### Setting the minimum optical phonon frequency of TaNbC2 (P-6m2) by adjusting the pressure

At what pressure does TaNbC2 (P-6m2) get a minimum optical phonon frequency of 165.7 cm⁻¹, within 1.0 cm⁻¹? Calculations with PBEsol in VASP answer that. As for the grid, it covers 0, 5, 10 and 20 GPa and nothing in between, since no other settings could be run.

I began at 0 GPa and got 159.8 cm⁻¹.

With the first run at the end of the range already too low, the search could only move one way. Running 5 GPa gave 165.5 cm⁻¹.

Close enough: the result is within tolerance, and two runs were needed in total.